Aim: a crystal among 11 crystals that contain aluminium with a Grüneisen parameter of 1.78, within 0.05. Method: r2SCAN in VASP, one candidate at a time. Known values of the shear modulus, from earlier calculations, for each candidate:

<table>
<tr><th>candidate</th><th>shear modulus (GPa)</th></tr>
<tr><td>BaSrNbAlO6 (F-43m)</td><td>113</td></tr>
<tr><td>AlIn4P5 (I-4m2)</td><td>37</td></tr>
<tr><td>VAlO4 (Cmcm)</td><td>75</td></tr>
<tr><td>AlNi (C2/m)</td><td>82</td></tr>
<tr><td>Al2O3 (Cmc2_1)</td><td>48</td></tr>
<tr><td>NbAl (Cmmm)</td><td>74</td></tr>
<tr><td>AlInO3 (R3c)</td><td>109</td></tr>
<tr><td>TiAl3N4 (Pm-3m)</td><td>215</td></tr>
<tr><td>Sc2AlN3 (P-3m1)</td><td>159</td></tr>
<tr><td>AlGaO3 (R3c)</td><td>134</td></tr>
<tr><td>AlAs (P4_2/mnm)</td><td>23</td></tr>
</table>

Guide for the search: among crystals that contain aluminium, earlier results show that a higher shear modulus mostly comes with a larger Grüneisen parameter. Run 1: Al2O3, with a Grüneisen parameter of 0.06. Since the result falls short of the target, I choose TiAl3N4, with a higher shear modulus of 215 GPa. It yields 1.80. With this crystal the target is met, and I end the search after two runs.